We have 13 point defects in crystals that contain copper. We want one with a change in volume per atom of 3.944 %, give or take 0.200 %. Each candidate is calculated separately with PET-MAD-S 1.6+D3(BJ) in UPET.

The table below lists the distance to the site's neighbours for each candidate. These values come from earlier calculations.

| candidate | crystal structure | defect | mean distance to neighbours (Å) |
|---|---|---|---|
| CdCu2GeS4 | Pmn2_1 | Ga-doped, cell of 32 atoms | 2.332 |
| GaInCu2Se4 | I-4 | Cd-doped, cell of 32 atoms | 2.601 |
| CuInS2 | I-42d | As-doped, cell of 32 atoms | 2.442 |
| GaCuSe2 | I-42d | Zn-doped, cell of 40 atoms | 2.450 |
| Cu3PSe4 | Pmn2_1 | Pb-doped, cell of 32 atoms | 2.900 |
| GaCuTe2 | I-42d | Ag-doped, cell of 40 atoms | 2.728 |
| ZnCu2GeSe2S2 | Pmn2_1 | 25% I | 2.759 |
| In3CuP2Te2 | P-4m2 | Ge-doped, cell of 32 atoms | 2.557 |
| InCuGeS4 | I-4 | Si-doped, cell of 35 atoms | 2.163 |
| CuBiSCl2 | Cmcm | 16.7% Zn | 2.343 |
| Cu2ZnSnS4 | I-4 | Pb-doped, cell of 32 atoms | 2.744 |
| CdCu2SnSe4 | I-42m | P-doped, cell of 32 atoms | 2.345 |
| InCuTe2 | I-42d | Zn-doped, cell of 32 atoms | 2.646 |

We can lean on earlier results for point defects in crystals that contain copper. In those, the change in volume per atom is mostly larger where the distance to the site's neighbours is larger. So we pick candidates with that in mind.

We start with Si-doped InCuGeS4. The result is −2.663 %. The value is below the target. Next comes a crystal with a larger distance to the site's neighbours: Ag-doped GaCuTe2, at 2.728 Å. Its result is 1.187 %. Too low. We move to Pb-doped Cu3PSe4, whose distance to the site's neighbours is larger at 2.900 Å. That gives 3.857 %. That does it. Pb-doped Cu3PSe4 gives 3.857 %, which counts as 3.944 %. We needed three runs.